## The electronic permittivity across crystals of three elements and the search for a desired value

There are 9 crystals of three elements to choose from, and the aim is an electronic permittivity of 5.643, within 0.200. Each candidate's electronic permittivity is computed separately at the PBEsol level in VASP.

Earlier calculations give the band gap of each candidate, as listed in the table below.

<table>
<tr><th>candidate</th><th>structure</th><th>band gap (eV)</th></tr>
<tr><td>ZrSnO3</td><td>R3m</td><td>2.67</td></tr>
<tr><td>ScGaO3</td><td>P3m1</td><td>2.72</td></tr>
<tr><td>HfSi2O6</td><td>C2</td><td>5.07</td></tr>
<tr><td>LiMgF3</td><td>Cmcm</td><td>7.20</td></tr>
<tr><td>ScOF</td><td>R-3m</td><td>4.38</td></tr>
<tr><td>Mg2SnO4</td><td>P-3m1</td><td>2.03</td></tr>
<tr><td>Si7GeC8</td><td>F-43m</td><td>1.33</td></tr>
<tr><td>Al5C3N</td><td>P6_3/mmc</td><td>1.36</td></tr>
<tr><td>CuPN2</td><td>I-42d</td><td>1.77</td></tr>
</table>

In earlier results for crystals of three elements, the band gaps and electronic permittivities have mostly moved in opposite directions, a larger band gap usually meaning a lower electronic permittivity. The selection follows this pattern.

We begin with ZrSnO3, which gives 5.978. This is too high, so a crystal with a larger band gap is taken next: ScOF, whose band gap is 4.38 eV. It gives 3.977. Joining the last two results by a straight line suggests a band gap near 2.96 eV. Among those left, ScGaO3 (2.72 eV) is the nearest and gives 4.644. Taken together, the results so far and the rule that guided the search require the sought crystal to have a band gap between 2.67 eV and 2.72 eV, yet none of the candidates still untried falls within that interval. The closest result, 5.978, was that of ZrSnO3.